The aim is to find the pressure at which KNaFeF4 (I4mm) has a lattice parameter c of 11.89 Å, within 0.03 Å. Method: PBEsol in the unnamed plane-wave code. Calculations can be done at 0, 3, 6, 9 and 12 GPa and at no other setting.

The first run, at 0 GPa, gives 12.10 Å. So far the result is too high. Because pressure usually shortens the lattice parameters, the search moves to 6 GPa, which gives 11.77 Å. A linear estimate from the last two runs puts the target near 3.8 GPa. The closest setting, 3 GPa, gives 11.91 Å. This meets the target of 11.89 Å within the tolerance, and the search ends after three runs.

For reference, the runs above are listed here in the order they were done.

| pressure (GPa) | c (Å) |
|---|---|
| 0 | 12.10 |
| 6 | 11.77 |
| 3 | 11.91 |